**A crystal with a target bulk modulus among crystals of space group I-42d**

I wanted to find, among 16 crystals of space group I-42d, one with a bulk modulus of 55.83 GPa give or take 7.00 GPa. Each candidate was calculated in turn with PBEsol in Quantum ESPRESSO. For each candidate, the mean nearest-neighbour distance is known from earlier calculations and is shown below.

```
candidate  mean nearest-neighbour distance (Å)
MgGeN2                                  1.9260
GaInAs2                                 2.5025
ScInN2                                  2.1063
TiZnN2                                  1.9444
CaSiN2                                  1.9202
LiBO2                                   1.6018
SiSe2                                   2.2920
AgBO2                                   1.7175
GaCuTe2                                 2.5712
GeO2                                    1.7555
Mg2TeSe                                 2.6321
TiCdN2                                  2.0014
SiS2                                    2.1408
Al2CO                                   1.9277
B2SeC                                   1.7666
Zn2GeO4                                 1.8224
```

For crystals of space group I-42d, earlier results show that those with a larger mean nearest-neighbour distance mostly have a lower bulk modulus, so I used that to guide the choice. I started with Al2CO, which gives 159.34 GPa. With the value too high, the next candidate is GaInAs2, with a larger mean nearest-neighbour distance (2.5025 Å). It yields 62.16 GPa. So this crystal is the answer, after two runs.